The aim is to find the biaxial strain in the (001) plane at which WS3 (ReO3 type) has a volume per atom of 25.7 Å³, to within 0.1 Å³. Runs are made with optB88-vdW in CP2K. Only the following settings can be run: 0, +1.5, +3 and +4.5 %.

We start at +3 % and obtain 27.0 Å³.

So far the result is too high. From physics we know that stretching a crystal usually gives it more volume. Following that, the next run is at 0 %, which gives 25.7 Å³.

That is close enough to the target 25.7 Å³, and the search ends after two runs.